The task is to find the biaxial strain in the (001) plane at which the mean nearest-neighbour distance of InP (zinc blende) reaches 2.588 Å, within 0.001 Å. PBE calculations in VASP provide the answer. The available runs cover -1, 0, +1 and +2 % and no settings in between.

We start at 0 % and obtain 2.580 Å.

The current result is too low, and stretching a crystal usually moves its atoms apart. The search therefore tries +2 % next and obtains 2.597 Å.

A linear estimate from the last two results points to roughly +0.9 %, so the next run goes to +1 %, the closest available setting, and returns 2.588 Å.

This is close enough to 2.588 Å to meet the tolerance, so no further runs follow.